Goal: a volume per atom of 22.4 Å³ for Zn10TeSe8S (Cm), within 0.1 Å³, set by biaxial strain in the (001) plane. All runs are PBEsol calculations in VASP. Runs are possible only at -3, -2, -1 and 0 %.

At 0 %, the result is 22.6 Å³. Stretching a crystal usually gives it more volume. As the value is too high, -1 % is the next setting to try. It gives 22.3 Å³. That meets the target within the tolerance. The search stops here after two runs.